Finding the number of layers that gives MoSeS (P-3m1) a chosen band gap

The question is which number of layers brings the band gap of MoSeS (P-3m1) to 1.644 eV, within 0.050 eV. Calculations with PBE+D3(BJ) in GPAW 26.7.0 answer it. Runs are possible only at 1, 2, 3 and 4 layers.

Run one is at 4 layers. It gives 0.652 eV. The first setting lay at the edge of the range. The resulting value was too low. The search could only continue in one direction. It continued with 3 layers. The value there is 0.692 eV. The last step helped but fell short. At 1 layer, further along, the result is 1.660 eV. This matches the target within the tolerance. The search ends here.